Finding the strain along [001] under uniaxial stress that gives YRu2P2 (I4/mmm) a target transverse strain

To find the strain along [001] under uniaxial stress that brings the transverse strain of YRu2P2 (I4/mmm) to 0.43 % (within 0.04 %), I ran a series of PET-OMat-S calculations in UPET. Runs are only possible at -2, -1, +1 and +2 %, so I'll stick to those.

At +2 % the first calculation gives −0.32 %. The result so far is too low, and a crystal that is stretched in one direction usually shrinks across it. That points to −1 %, and the run there gave 0.20 %. A straight line through the last two runs reaches the target at about −2.3 %. The nearest setting I can use is −2 %, which gives 0.42 %. Since this is within the tolerance, I ended the search here.